Using GPAW with PBE+D3(BJ), runs at several values of the pressure are made until the mean nearest-neighbour distance of ReTeS (P-6m2) is within 0.0010 Å of 2.5455 Å. Runs are available only at the following settings: 0, 2, 4, 6 and 8 GPa.

The first run, at 0 GPa, gives 2.5524 Å.

So far the result is too high. It is known that pressure usually brings the atoms closer together, which points the search toward 2 GPa. That run gives 2.5449 Å.

That is within the tolerance, so the search ends here.